# Finding a crystal with a set mean nearest-neighbour distance among crystals that contain copper

The question is which of 15 crystals that contain copper has a mean nearest-neighbour distance of 2.674 Å, within 0.020 Å. I answer it by calculating the candidates one after another with PBE in VASP. The mean atomic mass of each candidate is already known and is listed below.

| candidate | mean atomic mass (u) |
|---|---|
| Mn2CoCuSb2 (R3m) | 79.31 |
| CuS (P4_2/mmc) | 47.80 |
| Cu3Au (Cu3Au type) | 96.90 |
| Al3InNi2Cu2 (I4mm) | 55.03 |
| VCuSO2 (P4/mmm) | 35.71 |
| NiCuPt (half-Heusler) | 105.77 |
| Cu3Mo (P-6m2) | 71.65 |
| LiCuBrCl (R3m) | 46.46 |
| NiCu2 (C2/m) | 61.93 |
| NaCuAg2I4 (P-42m) | 101.23 |
| CaCu5 (F-43m) | 59.63 |
| Cu4SO (P-43m) | 50.37 |
| CoNi2Cu (F-43m) | 59.97 |
| CoNi4Cu (Cm) | 59.54 |
| NiCu3Pt2Ir3 (P31m) | 135.13 |

Earlier results for crystals that contain copper indicate that the mean nearest-neighbour distance tends to be larger when the mean atomic mass is higher, so I chose candidates with this in mind.

The first calculation, for CaCu5, gives 2.641 Å.

The value is below the target. I therefore chose NiCu2, with its higher mean atomic mass of 61.93 u, and got 2.516 Å.

The result for NiCu2 moved away from the target, against the rule of thumb, so the mean atomic mass is not all that counts. I continue the search. Since the result is too low, I moved to Mn2CoCuSb2, whose mean atomic mass is higher at 79.31 u. The result is 2.526 Å.

The value is too low. So the next pick is Cu3Au, whose mean atomic mass is higher, at 96.90 u. It gives 2.674 Å.

With this result, I have found the crystal I was looking for, after four runs.